The question is at which biaxial strain in the (0001) plane the volume per atom of CdGeN2 (P3m1) reaches 14.702 Å³, within 0.030 Å³. This is answered by calculations with PBE in SIESTA. Apart from 0, +1, +2 and +3 %, no settings are accessible to the runs.

The first run, at 0 %, gives 14.276 Å³.

The value so far is too low. Since stretching a crystal usually gives it more volume, the next run uses +2 %, which gives 14.693 Å³.

This falls within the tolerance, so the search is complete after two runs.